## Tuning the volume per atom of AlGaO3 (Cm) by biaxial strain in the (001) plane

At which biaxial strain in the (001) plane does the volume per atom of AlGaO3 (Cm) come to 10.452 Å³, within 0.020 Å³? I used PBE calculations in VASP to find out. I can only run the calculation at the following settings: -1.6, -0.8, 0, +0.8 and +1.6 %.

The first run, at 0 %, gives 10.318 Å³. So far the value is too low. Since stretching a crystal usually gives it more volume, I moved to +1.6 %, which gives 10.564 Å³.

Drawing a straight line through the last two points puts the target at about +0.87 %. At +0.8 %, the closest available setting, the result is 10.440 Å³. I accepted this value, since it lies within the tolerance, and made no further runs.